### Selecting from films with (001) faces by work function

The question is which of 8 films with (001) faces reaches a work function of 6.8 eV, within 0.1 eV. We answer it by calculating one candidate after the other with PBE+D3 in CP2K.

We start from values of mean nearest-neighbour distance that were already calculated for every candidate:

\begin{tabular}{lrrr}
\hline
candidate & crystal structure & film & mean nearest-neighbour distance (Å) \\
\hline
GeO2(001) & I4\_1/amd & 6.8 Å & 1.92 \\
LaSi(001) & Pnma & 11.9 Å & 2.78 \\
MgCuO2(001) & – & 8 Å, Cu at the surface & 2.08 \\
Sr2CuO3(001) & Immm & 6.4 Å & 2.17 \\
LiAg2(001) & P2/m & 6.7 Å & 2.78 \\
Ge5Pb(001) & C2/m & 9.8 Å & 2.56 \\
LaB12(001) & Fm-3m & 3.8 Å & 1.74 \\
CuAuSn2(001) & Pnnm & 8.6 Å & 2.70 \\
\hline
\end{tabular}

We let earlier results for films with (001) faces guide the choice. In those, a larger mean nearest-neighbour distance mostly came with a smaller work function. We begin with LiAg2(001), for which the calculation gives 4.0 eV. Too low, then, and so the next candidate should have a smaller mean nearest-neighbour distance. We take GeO2(001) (1.92 Å) and find 6.8 eV. This value is within the tolerance, so this crystal is the one we wanted.